# Estimated Vickers hardness of crystals of space group Imm2: selection of a candidate

The estimated Vickers hardness of 12 crystals of space group Imm2 is calculated one candidate after another with SevenNet-0 in SevenNet, until one is within 0.09 GPa of 2.60 GPa. From earlier calculations, the formation energy of each candidate is known. The values are given in the following table.

<table>
<tr><th>candidate</th><th>formation energy (eV/atom)</th></tr>
<tr><td>Al4BSb2As3</td><td>−0.1795</td></tr>
<tr><td>Ga2InSb3</td><td>−0.1276</td></tr>
<tr><td>AlGa3InSb5</td><td>−0.1402</td></tr>
<tr><td>Si2Ge3Sn</td><td>0.0195</td></tr>
<tr><td>AlGa2SbAs2</td><td>−0.3015</td></tr>
<tr><td>In5AsP4</td><td>−0.2175</td></tr>
<tr><td>GaIn4Sb4As</td><td>−0.1336</td></tr>
<tr><td>Al4BSbAs4</td><td>−0.2607</td></tr>
<tr><td>Ga5As4P</td><td>−0.3631</td></tr>
<tr><td>SiSn</td><td>0.1608</td></tr>
<tr><td>AlIn2SbAs2</td><td>−0.2389</td></tr>
<tr><td>In3SbAsP</td><td>−0.1645</td></tr>
</table>

The choice was guided by earlier results for crystals of space group Imm2, in which a higher formation energy mostly comes with a lower estimated Vickers hardness.

The search begins with AlGa2SbAs2, which gives 3.23 GPa. The value is above the target, and In5AsP4, with a higher formation energy of −0.2175 eV/atom, is tried next. It gives 4.06 GPa. The result for In5AsP4 moved away from the target, against the rule of thumb. The formation energy therefore does not determine the result alone. Because the result is too high, Si2Ge3Sn is calculated next, as its formation energy of 0.0195 eV/atom is higher. It gives 2.84 GPa. The result is too high, so a crystal with a higher formation energy is chosen next: SiSn, with 0.1608 eV/atom. It gives 2.54 GPa. This crystal is therefore the one that was looked for.